## Search among films that contain tungsten for a set surface energy

The aim is to find, among 13 films that contain tungsten, one with a surface energy of 2.887 J/m² to within 0.040 J/m². Each candidate is calculated in turn with EAM in LAMMPS 22 Jul 2025. Below is the mean nearest-neighbour distance of each candidate, as obtained in earlier calculations.

```
candidate     crystal structure    film  mean nearest-neighbour distance (Å)
TaW(010)                   Cmmm  11.6 Å                                 2.76
W3Mo(0001)                 R-3m   4.6 Å                                 2.62
TiW3(010)                  Cmmm   9.0 Å                                 2.74
W5Mo(010)                  Cmmm  13.5 Å                                 2.73
W2Mo3(100)                 C2/m  19.4 Å                                 2.71
TaW2Mo2(100)               C2/m   6.5 Å                                 2.69
WMo4(010)                  Fmmm   8.9 Å                                 2.71
TaW6(001)                  C2/m   7.0 Å                                 2.72
TaW2(10-10)           CdI2 type   3.9 Å                                 2.66
W4Mo(0001)                 R-3m   9.1 Å                                 2.67
WMo5(100)                  C2/m   3.8 Å                                 2.62
TiTa2W3(100)               P2/m  11.2 Å                                 2.71
ReW2(001)                  Fmmm  13.3 Å                                 2.68
```

For films that contain tungsten, earlier results link a larger mean nearest-neighbour distance to a lower surface energy in most cases. Candidates are picked with this in mind.

The first result, for W2Mo3(100), is 2.537 J/m².

Since the value is below the target, we turn to W4Mo(0001), with a smaller mean nearest-neighbour distance of 2.67 Å. It returns 3.340 J/m².

Linear estimate from the last two results: a mean nearest-neighbour distance of about 2.69 Å. The nearest remaining candidate, TaW2Mo2(100) at 2.69 Å, gives 2.924 J/m².

The result is close enough to 2.887 J/m², and this crystal completes the search.